### The mean nearest-neighbour distance of W3Mo (P2/m) as a function of shear strain between [001] and [010]

I now ask what shear strain between [001] and [010] brings the mean nearest-neighbour distance of W3Mo (P2/m) to 2.7006 Å, allowing a tolerance of 0.0020 Å. To find out, I carried out a series of PBE calculations in CP2K 2026.2. Calculations are available only at the following settings: 0, +1.5, +3 and +4.5 %.

The first run, at 0 %, gives 2.7439 Å. I began at one end of the range of settings, and the result there was too high. All remaining candidates lie on the opposite side, so the second run uses +1.5 %. It gives 2.7349 Å. That step was in the right direction but too short. The next run, further on at +3 %, gives 2.7172 Å. A straight line through the last two runs reaches the target at about +4.4 %. The nearest available setting is +4.5 %, and there I obtain 2.6995 Å. With this result inside the tolerance, no further runs are needed. The search took four runs.